We look for a crystal with a band gap of 2.906 eV, within 0.100 eV, among 11 crystals that contain germanium. Candidates are calculated one at a time with PBE+D3(BJ), using SIESTA.

For each candidate, the volume per atom has been calculated before. These values are collected in the table below.

| candidate | structure | volume per atom (Å³) |
|---|---|---|
| Zn2Cd2GeSnO8 | Pmm2 | 12.697 |
| CsGeBr2Cl | Cm | 33.248 |
| Mg3GeO4 | Cmmm | 10.642 |
| Mg6SiGe2 | Immm | 21.175 |
| Mg2SiGeO6 | R3 | 9.502 |
| GeO2 | P3_221 | 13.389 |
| MgGeN2 | P3m1 | 12.268 |
| Si8Ge3C3 | Cm | 16.438 |
| ZnCdGeO4 | Pmma | 12.106 |
| MgZnGe2O6 | R3 | 10.177 |
| Ge3Sn8C3 | Cm | 23.998 |

The selection is guided by a trend seen in earlier results for crystals that contain germanium: a larger volume per atom mostly comes with a smaller band gap.

1. We start with CsGeBr2Cl, which gives 0.723 eV.
2. Since the value is too low, the next choice is Mg6SiGe2, with a smaller volume per atom of 21.175 Å³. The result is 0.385 eV.
3. With Mg6SiGe2, the value moved away from the target despite the rule of thumb, so the volume per atom is not the whole story. The search carries on from here. Since the value is too low, the next choice is Mg2SiGeO6, with a smaller volume per atom of 9.502 Å³. The result is 4.221 eV.
4. From the last two results, a straight line reaches the target at a volume per atom of roughly 13.504 Å³. The remaining candidate closest to this is GeO2, at 13.389 Å³, and it gives 2.879 eV.

That value is close enough to 2.906 eV, so this crystal is the one sought, found after four runs.